At which pressure does the mean nearest-neighbour distance of ZnO (zinc blende) come to 1.914 Å? The answer is found by calculations with PBEsol in Quantum ESPRESSO 7.5. A deviation of up to 0.003 Å is accepted. Calculations are restricted to the settings 0, 5, 10 and 15 GPa.

The search starts at 0 GPa. The result is 1.971 Å. The value so far is too high. Since pressure usually brings the atoms closer together, the next setting is taken from the side this points to. That setting is 10 GPa. It gives 1.932 Å.

A linear estimate from the last two runs puts the target near 14.6 GPa. The closest setting that can be used is 15 GPa. It gives 1.916 Å. The target of 1.914 Å is reached within the tolerance. The search stops after three runs.